Our target is a minimum direct gap of 0.70 eV, within 0.08 eV, among 14 films that contain nitrogen. The minimum direct gap is calculated one crystal at a time with PBE in VASP. Earlier calculations give us the mean nearest-neighbour distance of every candidate, listed below.

```
candidate          crystal structure                     film  mean nearest-neighbour distance (Å)
GaAl3N4(010)                      Cm                    7.9 Å                               1.8586
Sc2AlN3(001)                       –  13 Å, Sc at the surface                               2.0752
AlN(11-20)                  wurtzite                    6.3 Å                               1.8284
GaInN2(11-20)                    R3m                   10.2 Å                               1.9809
AlGa2In3N6(10-10)               P31m                    5.1 Å                               1.9453
B3AsN2(100)                     Imm2                    4.3 Å                               1.6121
ZrWN2O2(010)                      Pc                    5.1 Å                               1.9192
NaNO2(010)                      Imm2                    8.2 Å                               1.5613
AlGa2P2N(010)                      –    7 Å, P at the surface                               2.0483
MgZrN2(11-20)                   R-3m                    9.7 Å                               2.1108
GaIn2N3(100)                  Cmc2_1                   15.6 Å                               2.0321
AlCuNCl(11-20)                  P3m1                    9.7 Å                               1.9788
ScInN2(11-20)                   R-3m                    9.9 Å                               2.1714
YSc2AlIn2N6(110)                   –  10 Å, Al at the surface                               2.1159
```

For films that contain nitrogen, earlier results suggest a simple rule: a larger mean nearest-neighbour distance mostly means a smaller minimum direct gap. We follow it here.

We begin with GaAl3N4(010), which gives 2.36 eV. That is too high, so next we take a crystal with a larger mean nearest-neighbour distance: ScInN2(11-20), whose mean nearest-neighbour distance is 2.1714 Å. It gives 0.39 eV. By a linear estimate, the target should sit at a mean nearest-neighbour distance near 2.1222 Å. So we try YSc2AlIn2N6(110), whose mean nearest-neighbour distance of 2.1159 Å is closest, and obtain 0.52 eV. The last two results, joined by a straight line, suggest a mean nearest-neighbour distance of about 2.0391 Å. Nearest among the rest is GaIn2N3(100) with 2.0321 Å, and it comes out at 0.43 eV. GaIn2N3(100) does not follow the rule of thumb, as its result lies further from the target. So the mean nearest-neighbour distance alone does not settle it, and we continue. Since the result is below the target, we pick AlCuNCl(11-20), with a smaller mean nearest-neighbour distance of 1.9788 Å. Result: 1.53 eV. The value is too high. Going to a larger mean nearest-neighbour distance, the next candidate is GaInN2(11-20) at 1.9809 Å, giving 0.66 eV. This is the crystal we were looking for, found after six runs.